Crystals that contain indium with a specified band gap

Which of the 13 crystals that contain indium has a band gap of 0.837 eV, to within 0.050 eV? Calculations with PBEsol+D3(BJ) in GPAW 26.7.0 answer this, taking one candidate at a time. Crystal structures were relaxed beforehand with r2SCAN. Known mean atomic mass of the candidates:

```
candidate    structure  mean atomic mass (u)
Al2In6AsP7        P3m1                 64.66
AlGaIn2As4       P-42m                 78.25
MgZnIn4O8        F-43m                 48.35
Ga4In2Sb3N3         Cm                 76.32
In3As2P         C222_1                 87.55
GaIn5Sb6            Cm                114.53
AlIn6Sb7            R3                112.02
Al2InP2N          Imm2                 40.79
Al2InAsP2         Imm2                 50.94
Al2InP3           P3m1                 43.62
InAgAuBSe4         I-4                 93.29
AlGa2In3P6          Cm                 58.06
In2SbP            P3m1                 95.59
```

The choice is guided by earlier results for crystals that contain indium, in which a higher mean atomic mass was mostly accompanied by a smaller band gap.

Starting with In3As2P, the calculated band gap is 0.000 eV.

Too low. Next: Al2InAsP2, with a lower mean atomic mass (50.94 u). Result: 1.149 eV.

From a straight line through the two latest results, the mean atomic mass sought is about 60.88 u, so AlGa2In3P6, whose mean atomic mass of 58.06 u is nearest among those remaining, is calculated next. It gives 0.929 eV.

A straight line through the last two results puts the target at a mean atomic mass of about 61.04 u. Of the crystals left, Al2In6AsP7 comes nearest, with 64.66 u, and gives 0.882 eV.

This is the crystal sought. The search is complete after four runs.